A worked example: the mean nearest-neighbour distance of Nb6CoCu (Pm-3) as a function of the strain along [001] under uniaxial stress

Here we want to know what strain along [001] under uniaxial stress brings the mean nearest-neighbour distance of Nb6CoCu (Pm-3) to 2.592 Å, within a tolerance of 0.001 Å. Each step is a calculation with r2SCAN using VASP 6.6.1. For this question, the allowed settings are -1.6, -0.8, 0, +0.8 and +1.6 %. A run at any other setting is not possible.

Starting at 0 %, the result is 2.588 Å. So far the value is too low. Since stretching a crystal usually moves its atoms apart, the next setting should lie on the side this points to, so we try +0.8 %. It gives 2.590 Å. Next, we draw a straight line through the last two points. It meets the target near +1.60 %, so we run at +1.6 %, the closest setting, and get 2.592 Å. At +1.6 % the result of 2.592 Å meets the target, and the search ends after three runs.

Below, each run from the steps above appears once, in the same order as in the text.

```
strain (%)	mean nearest-neighbour distance (Å)
0	2.588
0.8	2.590
1.6	2.592
```